### A crystal with a given ionisation energy among films with (11-20) faces

Which of 11 films with (11-20) faces has an ionisation energy of 8.3 eV, within 0.1 eV? The ionisation energy is calculated with HSE06@PBE in GPAW, one candidate at a time. All calculations start from structures that had been relaxed with PBE. From earlier calculations, the candidates have the following band gaps:

| candidate | crystal structure | film | band gap (eV) |
|---|---|---|---|
| Pb3TeSeS(11-20) | P3m1 | 8.9 Å | 1.726 |
| InAlSb2(11-20) | R3m | 4.5 Å | 1.758 |
| Si3Ge(11-20) | R3m | 5.9 Å, H-capped | 2.150 |
| SnPbSeS(11-20) | R3m | 8.5 Å | 1.483 |
| Al2InAs3(11-20) | P3m1 | 8.3 Å | 1.830 |
| ZnCdTe2(11-20) | R3m | 6.8 Å | 2.255 |
| AlGa2P3(11-20) | P3m1 | 7.8 Å | 2.040 |
| Mg2AsI(11-20) | R3m | 11.2 Å | 1.927 |
| BaSrF4(11-20) | R-3m | 8.6 Å | 7.467 |
| SrHfCO(11-20) | R3m | 3.4 Å | 1.253 |
| GaAlAs2(11-20) | P3m1 | 10.1 Å | 1.944 |

Earlier results for films with (11-20) faces show that those with a larger band gap mostly have a higher ionisation energy. This guides the choice of the next candidate.

Starting with SnPbSeS(11-20), the ionisation energy comes out as 4.9 eV. Below the target: the next choice is BaSrF4(11-20), with a larger band gap of 7.467 eV, giving 8.3 eV. Its value matches the target of 8.3 eV within the tolerance, so this is the crystal we were looking for.